This memo records a search for the share of La replaced by Y at which LaS (rock salt) has a transverse speed of sound of 3.10 km/s, within 0.02 km/s, using PBEsol in VASP. Runs are available only at the following settings: 0, 25, 50, 75 and 100 %.

The search starts at 75 %, which gives 2.94 km/s. With the value too low and no direction yet known, the next setting is 50 %. Result: 2.87 km/s. Since the last step moved away from the target, the next setting is 100 %, on the other side. The result is 3.09 km/s. This is within tolerance of the target, and the search ends.